Zr2NbO6 (I4/mmm): the biaxial strain in the (110) plane that gives a volume per atom of 10.98 Å³ within 0.03 Å³ is sought. Each run uses PBE in VASP 6.6.1. Runs are possible only at 0, +1.2, +2.4 and +3.6 %.

At +1.2 % the result is 11.21 Å³.

Current result: too high. Because stretching a crystal usually gives it more volume, 0 % is the setting to try next. The run gives 11.00 Å³. This result is close enough to 10.98 Å³, and the search ends.